MgGeN2 (R-3m), density. Want 5.30 g/cm³, within 0.02 g/cm³. Will scan biaxial strain in the (0001) plane. MACE-MPA-0+D3(BJ) calculations in MACE. We can compute at -2, -1, 0, +1 and +2 % and at no other settings.

Run 1, at -1 %, gives 5.50 g/cm³.

So far the value is too high. We know that stretching a crystal usually lowers its density. That points to 0 %, which gives 5.40 g/cm³.

From a straight line through the last two results: about +1.0 %. Nearest setting, +1 %, gives 5.31 g/cm³.

The result is within the tolerance. The search is finished after three runs.

The runs above, listed in order:

```
strain (%)  density (g/cm³)
-1                     5.50
0                      5.40
1                      5.31
```